Calculations with VASP at the r2SCAN level are used to find the pressure at which YTaO4 (P-4m2) has a volume per atom of 11.13 Å³ ± 0.02 Å³. Calculations are available only at 0, 2, 4 and 6 GPa.

Starting value: 11.43 Å³ at 0 GPa.

Value so far: too high. Physically, pressure lowers the volume per atom. The search therefore moves to 4 GPa, with the result 11.20 Å³.

The last two runs, joined by a straight line, give an estimate of 5.2 GPa. At 6 GPa, the nearest setting available, the result is 11.09 Å³.

No setting reaches the target. 4 GPa and 6 GPa are neighbouring settings whose results bracket 11.13 Å³, but neither lies within the tolerance. The closest is 6 GPa, with 11.09 Å³. Linear interpolation between the two results reaches 11.13 Å³ at about 5.3 GPa.